A target ionisation energy among films that contain germanium

We searched 10 films that contain germanium for an ionisation energy of 6.82 eV within 0.09 eV, calculating one candidate at a time with PBE in VASP. Prior to these runs, each structure was relaxed with LDA. The table lists the band gap of each candidate, taken from earlier calculations.

| candidate | crystal structure | film | band gap (eV) |
|---|---|---|---|
| Ge5Te4S(010) | Cm | 4.1 Å | 0.5 |
| Ge2SnTe2Se(11-20) | P3m1 | 6.2 Å | 0.3 |
| Zn2GeS4(101) | I-42m | 14.0 Å | 2.6 |
| Ge2SiN4(010) | P2_1/m | 7.5 Å | 1.0 |
| SiGe2C(11-20) | R3m | 3.5 Å | 0.7 |
| MgGeO3(11-20) | R-3 | 4.9 Å | 2.8 |
| SiGe2Sn(11-20) | P3m1 | 4.1 Å, H-capped | 2.6 |
| Si2Ge3Sn(11-20) | P3m1 | 8.0 Å, H-capped | 1.2 |
| GeO2(0001) | P3_121 | 9.4 Å | 3.0 |
| Cs2GeCl6(111) | Fm-3m | 11.4 Å | 2.3 |

Following earlier results for films that contain germanium, in which a larger band gap mostly came with a higher ionisation energy, the choice is made accordingly. First up is Si2Ge3Sn(11-20): 4.50 eV. Since the value is too low, we pick GeO2(0001) with its larger band gap (3.0 eV) and obtain 8.06 eV. From a straight line through the last two points, the band gap should be near 2.4 eV. We choose Cs2GeCl6(111), with 2.3 eV, and obtain 6.50 eV. Too low. Next is Zn2GeS4(101), with the larger band gap of 2.6 eV, giving 6.20 eV. The result for Zn2GeS4(101) moved away from the target, against the rule of thumb, so the band gap is not all that counts. The search continues. Since the value is too low, we pick MgGeO3(11-20) with its larger band gap (2.8 eV) and obtain 6.82 eV. That is within tolerance. This crystal is the one looked for, and the search ends.